Sought: the pressure that gives CoRuSi4 (R-3m) a volume per atom of 13.46 Å³ ± 0.02 Å³. Method: r2SCAN. Program: VASP. Calculations are available only at 0, 1.5, 3 and 6 GPa.

At 0 GPa, the calculation yields 13.66 Å³.

It is known that pressure lowers the volume per atom. As the value so far is too high, the search continued with 3 GPa. The result was 13.45 Å³. The deviation from the target 13.46 Å³ is within the tolerance, so the search stops here.